The target was a volume per atom of 11.597 Å³ for MgZn2O3 (Cm), within 0.020 Å³, reached by varying the biaxial strain in the (001) plane. The calculations used LDA in VASP. Runs were possible only at -1.6, -0.8, 0, +0.8 and +1.6 %.

The first run, at 0 %, gave 11.456 Å³.

The last value came out too low. As stretching a crystal usually gives it more volume, the appropriate side was clear, and +0.8 % produced 11.535 Å³.

The last two results, joined by a straight line, pointed to about +1.43 %. The nearest setting was +1.6 %, which gave 11.600 Å³.

As this lay within the tolerance, the search stopped here, having used three runs.

Below is the full sequence of runs, given in the order they were performed.

<table>
<tr><th>strain (%)</th><th>volume per atom (Å³)</th></tr>
<tr><td>0</td><td>11.456</td></tr>
<tr><td>0.8</td><td>11.535</td></tr>
<tr><td>1.6</td><td>11.600</td></tr>
</table>